**Finding the biaxial strain in the (100) plane that gives NbWS4 (Cm) the wanted mean nearest-neighbour distance**

Target for NbWS4 (Cm): a mean nearest-neighbour distance of 2.424 Å, within 0.001 Å. I change the biaxial strain in the (100) plane and calculate each setting with PBE+D3(BJ) in VASP 6.6.1. I can only run the calculations at -2.4, -1.2, 0, +1.2 and +2.4 %.

I started at 0 % and got 2.417 Å. Result is too low. From physics, stretching a crystal usually moves its atoms apart. Next I ran +1.2 %, and it gave 2.424 Å. This is within tolerance, so the search ends after two runs.